**Search over biaxial strain in the (001) plane for a given density in SnO2 (P4_2/mnm)**

For SnO2 (P4_2/mnm), the biaxial strain in the (001) plane that gives a density of 6.719 g/cm³, within 0.020 g/cm³, is sought here with PBEsol in VASP. The accessible settings are limited to 0, +1.2, +2.4 and +3.6 %, and no intermediate values can be run.

A first run at 0 % yields 6.830 g/cm³. Physically, stretching a crystal usually lowers its density. The value so far being too high, the next run uses +2.4 % and produces 6.616 g/cm³. A straight line through the last two runs reaches the target at about +1.2 %. The nearest available setting is +1.2 %, which gives 6.724 g/cm³. After three runs, the search ends at +1.2 %, where the result of 6.724 g/cm³ meets the target of 6.719 g/cm³.